Matching a target ionisation energy within films with (110) faces

The question is which of 10 films with (110) faces reaches an ionisation energy of 6.9 eV, within 0.1 eV. Each candidate is calculated in turn, with rSCAN in VASP 6.6.1. The crystal structures were relaxed beforehand with PBE, a different method.

Table: band gap for each candidate, from earlier calculations.

```
candidate       crystal structure                     film  band gap (eV)
CsI(110)                CsCl type                   16.5 Å           3.94
TiSnS4(110)                  Imma                   10.2 Å           1.06
AgGaS2(110)                 I-42d                    6.1 Å           2.22
BeSiN2(110)                 I-42d                    5.8 Å           3.43
TaAlO4(110)                I4_1md                    9.2 Å           3.49
Al5Sb2As3(110)                  –  10 Å, Sb at the surface           0.53
Na2BrF(110)                P4/mmm                   11.2 Å           5.19
AlSb(110)             zinc blende                   11.0 Å           0.79
PbSe(110)               rock salt                    8.8 Å           1.40
InN(110)              zinc blende                   14.3 Å           0.41
```

The choice uses a trend seen before in films with (110) faces. Crystals of this kind with a larger band gap mostly have a higher ionisation energy.

The first candidate, Al5Sb2As3(110), gives 5.0 eV. This is too low. The next choice is BeSiN2(110), whose band gap is larger, at 3.43 eV. It gives 6.6 eV. A linear estimate places the target near a band gap of 3.97 eV. The next candidate is CsI(110) (3.94 eV), the closest of those remaining, with a result of 5.2 eV. CsI(110) moved the value away from the target, against the rule of thumb. The band gap alone does not decide the result. The search continues. We are below the target and move to Na2BrF(110), whose band gap of 5.19 eV is larger. This gives 7.0 eV. This crystal is the one sought. The search ends.